For Nb2Hg2O7 (Fd-3m), the biaxial strain in the (001) plane is sought at which the mean nearest-neighbour distance comes to 2.0458 Å (within 0.0004 Å). The runs use PBEsol in the unnamed code. Runs are possible only at the following settings: -0.5, 0, +0.5 and +1 %.

Starting at 0 %, the result is 2.0496 Å. So far the value is too high, and stretching a crystal usually moves its atoms apart. Hence the next run uses -0.5 %. Result: 2.0460 Å. This lies within the tolerance of the target, so no further run is needed. Total: two runs.